The task: find which of 16 crystals of space group Pm that contain nitrogen reaches a minimum direct gap of 3.560 eV, within 0.090 eV, calculating one candidate at a time with HSE06 in VASP 6.6.1. Relaxation of the structures was done separately, with PBEsol.

The candidates and their known mean atomic mass are as follows:

```
candidate   mean atomic mass (u)
ScAl2BN4                    20.7
Si3Ge3N8                    29.6
AlIn2BN4                    40.4
Ti3Si3N8                    24.3
YSc4In3N8                   45.3
ZnIn6SiN8                   55.9
Sc2Al3B3N8                  19.7
YAlIn2N4                    50.2
Hf3Si3N8                    52.3
YScGa2N4                    41.2
Zr3Si3N8                    33.6
Si3GeSn2N8                  36.2
AlGaIn2N4                   47.8
Y3Sc2B3N8                   31.3
ScAlIn2N4                   44.7
Y2Al3Ga3N8                  36.2
```

For crystals of space group Pm that contain nitrogen, earlier results link a higher mean atomic mass to lower values of minimum direct gap in most cases, which guides the choice of candidate.

The first result, for Y3Sc2B3N8, is 1.710 eV. The value is too low, so Sc2Al3B3N8 is tried next for its lower mean atomic mass of 19.7 u. It gives 3.530 eV. The search therefore ends here with the crystal sought.